### Finding the strain along [001] under uniaxial stress that gives WMo3S8 (Cm) the wanted minimum direct gap

This search looks for the strain along [001] under uniaxial stress that gives WMo3S8 (Cm) a minimum direct gap of 1.40 eV, within 0.01 eV. All runs use vdW-DF-C09 in SIESTA 5.4.2. The crystal structures had been relaxed with PBE+D3(BJ) before these calculations. The available settings are 0, +0.5, +1 and +1.5 %, and no others can be run.

The first run, at 0 %, gives 1.48 eV. The first run already used the setting at one end of the range, and the result came out too high. That leaves only the settings on one side, so the next run uses +0.5 %, which gives 1.44 eV. From a straight line through the last two points, the target should be at roughly +1.00 %. At +1 %, the nearest setting, we get 1.40 eV. This is close enough to the target of 1.40 eV, which ends the search after three runs.